**Finding a target density of states near the Fermi level among crystals that contain tungsten**

Out of 9 crystals that contain tungsten, we look for a crystal whose density of states near the Fermi level comes to 1.004 states/eV per atom, allowing 0.030 states/eV per atom. Its density of states near the Fermi level is computed candidate by candidate with r2SCAN in GPAW.

Each candidate's mean nearest-neighbour distance is available from earlier calculations, and the table that follows sets these values side by side.

```
candidate  structure  mean nearest-neighbour distance (Å)
NbW             R-3m                                 2.80
TiVWC2           R3m                                 2.09
TaW2N3           R32                                 2.20
ReW             Cmmm                                 2.70
Nb3AlPtW3         R3                                 2.60
HfWO4           Cmmm                                 2.03
TaRh6W        P4/mmm                                 2.71
Ti3WSi4           Pm                                 2.46
WMo               R3                                 2.60
```

Earlier results for crystals that contain tungsten show that those with a larger mean nearest-neighbour distance mostly have a higher density of states near the Fermi level as well. This trend guides the choice of which candidate to try next.

The first candidate is TiVWC2, and its density of states near the Fermi level comes out as 0.410 states/eV per atom. Because the last value is too low, the next candidate should have a larger mean nearest-neighbour distance. TaRh6W, at 2.71 Å, is chosen and yields 0.584 states/eV per atom. That result is too low, so a crystal with a larger mean nearest-neighbour distance comes next: NbW, whose mean nearest-neighbour distance is 2.80 Å. It gives 1.065 states/eV per atom. At this point the search comes to an end without finding the crystal it was after. Both the guiding rule and the earlier results indicate a mean nearest-neighbour distance between 2.71 Å and 2.80 Å, but among the candidates not yet tried there is none whose mean nearest-neighbour distance lies between these bounds. The closest of the computed values was that of NbW, namely 1.065 states/eV per atom.